Screening films with (11-20) faces for a target electron affinity

The aim is to find which of 11 films with (11-20) faces has an electron affinity of 4.44 eV, within 0.08 eV. The electron affinity is calculated for one candidate at a time with PBEsol in SIESTA. The calculations use geometries relaxed earlier with PBE. For each candidate, the band gap from earlier calculations is given below.

| candidate | crystal structure | film | band gap (eV) |
|---|---|---|---|
| Al2In3As4P(11-20) | R3m | 8.4 Å | 1.25 |
| ZnSnN2(11-20) | R3m | 8.5 Å | 0.15 |
| GaInAsN(11-20) | P3m1 | 7.4 Å | 0.32 |
| YAlO3(11-20) | R-3c | 10.6 Å | 3.99 |
| MgZrN2(11-20) | R-3m | 9.7 Å | 1.31 |
| HgSnPN(11-20) | P3m1 | 7.9 Å | 0.71 |
| Si6SnC(11-20) | R3m | 3.8 Å | 0.20 |
| Cs2PtI3Cl3(11-20) | R3m | 4.0 Å | 1.47 |
| SiGe3(11-20) | R3m | 12.0 Å, H-capped | 0.83 |
| SrCd2Sb2(11-20) | P-3m1 | 9.6 Å | 0.74 |
| SiSnC2(11-20) | P3m1 | 6.7 Å | 0.72 |

The candidates are films with (11-20) faces. For such films with (11-20) faces, earlier results link a larger band gap with a smaller electron affinity in most cases. The choice relies on this link.

Cs2PtI3Cl3(11-20) is calculated first and gives 4.14 eV.

The value falls short of the target, so the search moves to a smaller band gap. Al2In3As4P(11-20), at 1.25 eV, gives 3.84 eV.

The result for Al2In3As4P(11-20) moved away from the target, against the rule of thumb, so band gap alone does not decide the outcome. The search continues. Since the value is below the target, a crystal with a smaller band gap is chosen next. This is GaInAsN(11-20) (0.32 eV), which gives 4.35 eV.

Fitting a straight line to the last two points gives a target band gap near 0.16 eV. ZnSnN2(11-20), with 0.15 eV, is the nearest candidate left and gives 4.85 eV.

Since the value is above the target, a crystal with a larger band gap is chosen next. This is Si6SnC(11-20) (0.20 eV), which gives 4.42 eV.

This crystal is the one that was looked for, and the search ends here.